The mean nearest-neighbour distance of 11 crystals of three elements is not yet known. One with 2.5530 Å, within 0.0300 Å, is wanted. They are calculated one at a time with PBEsol in Quantum ESPRESSO.

Known beforehand is the mean atomic mass of every candidate:

```
candidate        mean atomic mass (u)
CdHgS2 (Cm)                     94.28
ZnPbO2 (P4/nmm)                 76.14
Sc4AsP3 (Pm-3m)                 43.46
MgCuO2 (P-6m2)                  29.96
MgSnO2 (P2_1/m)                 43.75
Na2LiF3 (Immm)                  18.32
Al2SbP (P-4m2)                  51.67
Ga4InSb5 (R3m)                 100.25
K2AgF3 (P-3m1)                  40.51
Li3OF (Pm-3m)                   11.16
AlBiSe3 (R3c)                   94.58
```

Earlier results for crystals of three elements show that a higher mean atomic mass mostly goes with a larger mean nearest-neighbour distance. This guides the choice among the candidates.

1. The first calculation, for MgSnO2, gives 2.0357 Å.
2. The result is below the target, so a crystal with a higher mean atomic mass comes next. This is Ga4InSb5, with 100.25 u. Its result is 2.6574 Å.
3. A straight line through the last two results puts the target at a mean atomic mass of about 90.76 u. Of the candidates left, CdHgS2 is closest, at 94.28 u. It gives 2.5300 Å.

This crystal is the one sought. No further candidates need checking.